## Screening crystals of three elements by longitudinal speed of sound

Using PET-OMat-S+D3(BJ) in UPET, we calculate the longitudinal speed of sound of candidates from a set of 11 crystals of three elements, one at a time, until one lies within 0.20 km/s of 3.77 km/s. We start from the volume per atom of each candidate, which earlier calculations provide. The table shows the values.

```
candidate	structure	volume per atom (Å³)
TlHO2	Pa-3	10.8
Ga3InP4	P-4m2	21.4
Bi5As3Te6	Pm	30.5
CsHgSb	P6_3/mmc	40.2
Hg4TeS3	P-43m	28.2
Al4AsP3	R3m	20.9
Cd2SeS	I-42d	26.9
AlGa3Ru2	C2	13.9
Al5AsP4	I-4	20.7
K4SeS	P4/mmm	34.8
LaYCl6	P-6	24.6
```

Earlier results for crystals of three elements show that those with a larger volume per atom mostly have a lower longitudinal speed of sound. We use this to guide the choice. Our first candidate, Ga3InP4, gives a longitudinal speed of sound of 5.52 km/s. Too high. We pick Bi5As3Te6, whose volume per atom is larger at 30.5 Å³, and obtain 2.91 km/s. A linear estimate from the last two results points to a volume per atom of roughly 27.5 Å³. The closest candidate left is Cd2SeS, at 26.9 Å³, which gives 3.78 km/s. This is the crystal we were looking for, so the search stops here.